To find the biaxial strain in the (0001) plane at which GeSnTe2 (R3m) has an in-plane stress of -1.45 GPa (within 0.20 GPa), I ran a series of PBEsol calculations with VASP. The choice is restricted to -2, -1, +1 and +2 %, since those are the only settings at which runs can be made.

The first run, at +2 %, gives 1.52 GPa. Because more stretching needs more tensile stress, a result that is too high points toward -1 %. Running that setting gives -0.83 GPa.

A straight line through the last two runs reaches the target at about -1.8 %. The nearest available setting is -2 %, which gives -1.50 GPa. That falls within the tolerance, so no further runs are needed.

Putting the runs together in the order they were made gives the following table.

| strain (%) | in-plane stress (GPa) |
|---|---|
| 2 | 1.52 |
| -1 | -0.83 |
| -2 | -1.50 |